**Tuning the volume per atom of CaTi4Cu3O12 (Im-3) by biaxial strain in the (111) plane**

The aim is to find the biaxial strain in the (111) plane at which CaTi4Cu3O12 (Im-3) has a volume per atom of 10.465 Å³, to within 0.020 Å³. Calculations were carried out with PET-OMat-S in UPET. Runs can be carried out at -1.5, -0.75, 0, +0.75 and +1.5 % and at no other settings.

The search begins at -0.75 %, where the result is 10.271 Å³. So far the value is too low. It is known that stretching a crystal usually gives it more volume. The search therefore continues with 0 %, and the result is 10.360 Å³.

From a linear estimate based on the last two runs, about +0.88 % is expected to give the target. The calculation is therefore run at +0.75 % and returns 10.452 Å³. As this lies within the tolerance around the target value, 10.465 Å³, the search stops here after three runs.

The runs described above are listed below in the order in which they were carried out.

\begin{tabular}{lr}
\hline
strain (\%) & volume per atom (Å³) \\
\hline
-0.75 & 10.271 \\
0 & 10.360 \\
0.75 & 10.452 \\
\hline
\end{tabular}